# The density across crystals of space group I4_1/amd that contain oxygen and the search for a match

Using PET-OMat-S+D3(BJ) in UPET 0.3.1, we went through 9 crystals of space group I4_1/amd that contain oxygen one candidate at a time, looking for one with a density of 3.8 g/cm³, within 0.1 g/cm³. The mean atomic mass of each candidate is already available, as the following table shows.

| candidate | mean atomic mass (u) |
|---|---|
| SiO2 | 20.03 |
| LaVO4 | 42.31 |
| BiVO4 | 53.99 |
| TiO2 | 26.62 |
| SnO2 | 50.24 |
| ZrO2 | 41.07 |
| HfO2 | 70.16 |
| LaAsO4 | 46.30 |
| LuPO4 | 44.99 |

In earlier results for crystals of space group I4_1/amd that contain oxygen, candidates with a higher mean atomic mass mostly also had a higher density, so we let the mean atomic mass steer the search. First in line is LaVO4. Its density is 4.6 g/cm³. Being above the target, this calls for a candidate with a lower mean atomic mass. ZrO2, at 41.07 u, gives 4.7 g/cm³. The result for ZrO2 moved away from the target, against the rule of thumb, so the mean atomic mass is not all that matters here. We continue the search. Since the value is too high, the next candidate should have a lower mean atomic mass. We chose TiO2, with 26.62 u, and found 3.8 g/cm³. This is close enough to 3.8 g/cm³ to satisfy the tolerance, and we take this crystal as the result.